Tuning the volume per atom of AlP (zinc blende) by strain along [111] under uniaxial stress

Target: a volume per atom of 20.546 Å³ for AlP (zinc blende), within 0.020 Å³. Calculations with PET-OMat-S+D3(BJ) in UPET 0.3.1 search over strain along [111] under uniaxial stress. The search is limited to runs at 0, +1.2, +2.4 and +3.6 %.

At +1.2 %, the result is 20.397 Å³.
The current value is too low. As stretching a crystal usually gives it more volume, the search steps to +2.4 % and obtains 20.536 Å³.
The result lies within tolerance, and the search is complete after two runs.